The density of Fe3Si (Fm-3m) was to be brought to 7.47 g/cm³, within 0.03 g/cm³, by choice of the pressure. The runs used PBE in GPAW 26.7.0. Only the settings 0, 5, 10 and 20 GPa were available for the runs.

The search began at 0 GPa, which gave 7.31 g/cm³.

The next setting, 10 GPa, was chosen on the side indicated by the fact that pressure raises the density, as the value so far was too low. It gave 7.63 g/cm³.

A linear estimate from the last two runs put the target at about 5.0 GPa. The run was made at 5 GPa, the nearest available, and gave 7.47 g/cm³.

This was close enough to 7.47 g/cm³, and the search was closed after three runs.